We look for the strain along [001] under uniaxial stress that gives CdTe (zinc blende) a density of 5.856 g/cm³, to within 0.007 g/cm³, using Stillinger-Weber in LAMMPS. We can run the calculations only at -3, -1.5, 0, +1.5 and +3 %.

Starting point 0 %. Result: 5.788 g/cm³.

So far the value is too low, and stretching a crystal usually lowers its density. This points to −1.5 % as the next setting. It gives 5.821 g/cm³.

The linear estimate from the last two runs points to −3.1 %. We run at −3 %, the closest setting we have, and get 5.854 g/cm³.

The result falls within the tolerance, and the search ends.